The pressure at which the change in volume per atom of Cd6TeSe2S3 (P4/mmm) comes to -6.288 %, within 0.400 %, is sought. Calculations were performed with PBE+D3(BJ) in CP2K 2026.2. No settings other than 2, 4, 6 and 8 GPa were considered in the calculations.

A first run is made at 8 GPa. It gives -8.955 %. The extreme setting used first gave too low a value. Consequently, only the settings on one side were left to be tried, and the run with 4 GPa followed, yielding -5.046 %. The last two runs, joined by a straight line, place the target at about 5.3 GPa. At 6 GPa, the nearest setting available, -7.109 % is obtained. Between the neighbouring settings 4 GPa and 6 GPa the result passes through the target -6.288 %, but neither setting gives a value within the tolerance. A straight line through the two results meets the target at about 5.2 GPa. The closer setting is 6 GPa, with -7.109 %.